The question here is which strain along [11-20] under uniaxial stress brings the volume per atom of Mg3TeSeS (P3m1) to 27.846 Å³ within 0.010 Å³, and we address it with PBE in VASP. Because the runs could be performed only at -1, -0.5, 0, +0.5 and +1 %, the search for the wanted value is restricted to these settings.

The first run, at -0.5 %, gives 27.801 Å³. The value so far was too low. Because stretching a crystal usually gives it more volume, the next run used 0 %, which gave 27.852 Å³.

The value is therefore acceptable, and the search concludes after two runs in total. By interpolation between the runs, the setting for exactly 27.846 Å³ is about -0.059 %.